The goal is a density of states near the Fermi level of 0.37 states/eV per atom for Co3Ni2Si10 (Immm), within 0.01 states/eV per atom. We vary the share of Co replaced by Ru and calculate with PBE in VASP 6.6.1. Calculations are available only at 0, 33.3, 66.7 and 100 %.

The first run, at 0 %, gives 0.22 states/eV per atom. The search began at an end of the available settings. That result falls short of the target. The next candidate is 66.7 %, on the only side left. It yields 0.37 states/eV per atom. At 66.7 %, the result is 0.37 states/eV per atom. This is within the tolerance. The search needed two runs.